**Finding the biaxial strain in the (10-10) plane that gives LiBr (NiAs type) a chosen minimum direct gap**

Here the task is to find the biaxial strain in the (10-10) plane that brings the minimum direct gap of LiBr (NiAs type) to 4.966 eV, with a tolerance of 0.010 eV. The runs are done with PBE+SOC in SIESTA 5.4.2. My calculations are limited to the following settings: -3, -2, -1 and 0 %.

To start, I take 0 % and get 4.774 eV. Since the first run sat at the edge of the range and fell short, I can only move in one direction. I take -2 % and obtain 4.924 eV. The linear estimate from the last two runs is about -2.6 %. The nearest setting I can use is -3 %, and there I obtain 4.972 eV. This is close enough to the target of 4.966 eV, and the search ends after three runs.